The aim was to find which of 12 crystals of two elements had a bulk modulus of 168.84 GPa, within 9.00 GPa. The bulk modulus was calculated with MEAM in LAMMPS for one candidate at a time.

The following table records the volume per atom of the candidates, taken from calculations made earlier.

| candidate | volume per atom (Å³) |
|---|---|
| Li3Mg (Fm-3m) | 20.359 |
| YMg (P-6m2) | 28.481 |
| Ni3Pd (P6_3/mmc) | 12.080 |
| NiPt3 (Cu3Au type) | 14.079 |
| TiV (R-3m) | 16.387 |
| FePd (P3m1) | 13.513 |
| Ni6Pt (C2/m) | 11.595 |
| NiPd (WC type) | 13.212 |
| AlN (wurtzite) | 10.440 |
| Ni5Pd3 (P2/m) | 12.634 |
| MnCo3 (P4/mmm) | 11.191 |
| Li5Mg3 (Cmmm) | 20.049 |

Earlier work on crystals of two elements had shown a general tendency for a larger volume per atom to accompany a lower bulk modulus, and the search followed this tendency.

Li5Mg3 was calculated first, and its bulk modulus was found to be 17.11 GPa. To raise the result, a candidate with a smaller volume per atom was selected, namely AlN (10.440 Å³). It gave 236.24 GPa. A straight line through the last two results put the target at a volume per atom of about 13.396 Å³. Of the candidates left, FePd came nearest, at 13.513 Å³, and it gave 173.32 GPa. The crystal was therefore the one sought, and the search concluded.